Finding the biaxial strain in the (001) plane that gives Tl3GeF7 (P4/mbm) a prescribed strain normal to the plane

The question to be answered is at which biaxial strain in the (001) plane the strain normal to the plane of Tl3GeF7 (P4/mbm) reaches 1.93 %, within 0.20 %. It is answered by calculations with PBEsol in GPAW. It is assumed that runs are possible at -1.6, -0.8, +0.8 and +1.6 % and at no other settings.

The search is begun at +1.6 %, where −1.64 % is found.

The next setting is fixed by the observation that a crystal that is stretched in a plane usually gets thinner across it. As the present value is too low, the run is made at −0.8 %. It gives 0.89 %.

Drawing a straight line through the two most recent results places the target at about −1.79 %. The calculation is carried out at −1.6 %, the setting closest to this, giving 1.81 %.

This is within the tolerance, and the search is ended.